The task is to find, among 14 crystals of the CdI2 type, a crystal with a density of states near the Fermi level of 1.000 states/eV per atom give or take 0.030 states/eV per atom. We work through the candidates one by one, using r2SCAN in GPAW.

Here are the values of volume per atom for the candidates, known from earlier calculations.

| candidate | volume per atom (Å³) |
|---|---|
| WMo2 | 15.8 |
| Ga2Pb | 23.5 |
| CaSi2 | 21.5 |
| Nb2C | 14.1 |
| Al2Pb | 22.2 |
| Co2Pd | 12.4 |
| In2Cu | 20.4 |
| Fe2Ni | 11.6 |
| PdTe2 | 24.9 |
| V2C | 10.8 |
| Co2Ni | 10.7 |
| BaSi2 | 25.7 |
| CoNi2 | 10.6 |
| Ta2C | 13.8 |

Earlier results show that, for crystals of the CdI2 type, the density of states near the Fermi level is mostly lower where the volume per atom is larger. This is the rule we use to pick candidates. The search opens with Al2Pb, whose calculated density of states near the Fermi level is 0.451 states/eV per atom. That is too low, so next we take a crystal with a smaller volume per atom: CoNi2, whose volume per atom is 10.6 Å³. It gives 0.989 states/eV per atom. With that, this crystal meets the target of 1.000 states/eV per atom, and no further candidates need checking.